Selecting from films that contain caesium by their electron affinities

Among 10 films that contain caesium, we look for one whose electron affinity comes to 4.051 eV, allowing 0.100 eV. The electron affinity is obtained with PBE in VASP 6.6.1, candidate by candidate.

Each candidate has a band gap known from earlier calculations. These values appear in the following table.

<table>
<tr><th>candidate</th><th>crystal structure</th><th>film</th><th>band gap (eV)</th></tr>
<tr><td>CsCdBr3(10-10)</td><td>P6_3/mmc</td><td>13.7 Å</td><td>3.1</td></tr>
<tr><td>CsRb2Cl3(001)</td><td>–</td><td>11 Å, Rb at the surface</td><td>4.4</td></tr>
<tr><td>CsTlICl(110)</td><td>P4mm</td><td>14.1 Å</td><td>3.0</td></tr>
<tr><td>CsRbGa2S4(100)</td><td>C2</td><td>17.7 Å</td><td>2.6</td></tr>
<tr><td>CsGeBr3(11-20)</td><td>R3m</td><td>12.0 Å</td><td>2.2</td></tr>
<tr><td>Cs2RbTlI4(11-20)</td><td>–</td><td>11 Å, Tl at the surface</td><td>3.5</td></tr>
<tr><td>Cs2PtBr4Cl2(110)</td><td>–</td><td>8 Å, Cl at the surface</td><td>1.8</td></tr>
<tr><td>CsAg2Cl3(001)</td><td>–</td><td>11 Å, Ag at the surface</td><td>1.4</td></tr>
<tr><td>Cs3K2Cl5(110)</td><td>P4/mmm</td><td>5.7 Å</td><td>4.2</td></tr>
<tr><td>CsCSN(100)</td><td>–</td><td>8 Å, S at the surface</td><td>4.0</td></tr>
</table>

Among films that contain caesium, a larger band gap has mostly gone together with a smaller electron affinity in earlier results, and the search makes use of this.

1. A first calculation, for Cs3K2Cl5(110), yields an electron affinity of 1.238 eV.
2. With the last value too low, CsGeBr3(11-20) is taken next, as its band gap (2.2 eV) is smaller. The calculation yields 3.466 eV.
3. A linear estimate from the two latest results places the target near a band gap of 1.7 eV. Among the remaining candidates, Cs2PtBr4Cl2(110) (1.8 eV) is closest, and its result is 4.630 eV.

In this case the search yields no crystal that meets the requirement. According to the calculations and the rule that directed the choice of candidates, the band gap sought lies between 1.8 eV and 2.2 eV. None of the untried crystals has a value there. The closest of the results, 4.630 eV, was obtained for Cs2PtBr4Cl2(110) in the course of three runs.